Matching a required minimum direct gap within crystals of space group P-3m1

We search 12 crystals of space group P-3m1 for one with a minimum direct gap of 1.414 eV to within 0.100 eV, computing each candidate in turn with r2SCAN in GPAW. These calculations start from structures relaxed with PBE.

The following table gives the known mean atomic mass of every candidate.

```
candidate  mean atomic mass (u)
K2PtC2                    59.46
YScAl2O6                  28.38
K3LiCr2O8                 25.44
YAl2N3                    30.82
SiGe                      50.36
GeSn2Te3                 115.47
LaSc2N3                   45.14
YSc2N3                    36.81
Si2Sn                     58.29
NaLiTa2O4                 56.98
YGa2N3                    45.06
Na2PtC2                   53.02
```

Among crystals of space group P-3m1, previous calculations indicate that those with a higher mean atomic mass tend to have a smaller minimum direct gap. The search uses this trend.

1. The first candidate is YScAl2O6, with a minimum direct gap of 4.837 eV.
2. The result exceeds the target. We turn to GeSn2Te3, whose mean atomic mass is higher at 115.47 u, and obtain 0.238 eV.
3. This is too low, so a crystal with a lower mean atomic mass follows: K2PtC2, with 59.46 u. It gives 1.086 eV.
4. The last two results, joined by a straight line, point to a mean atomic mass of roughly 37.80 u. YSc2N3, with 36.81 u, is nearest among those left and returns 1.157 eV.
5. The value is too low. Next comes YAl2N3, with a lower mean atomic mass of 30.82 u, giving 1.909 eV.

No remaining candidate has a mean atomic mass in the expected range of 30.82 u to 36.81 u, a range that follows from the results and the search rule together. The search therefore stops after five runs. The closest result is 1.157 eV, for YSc2N3.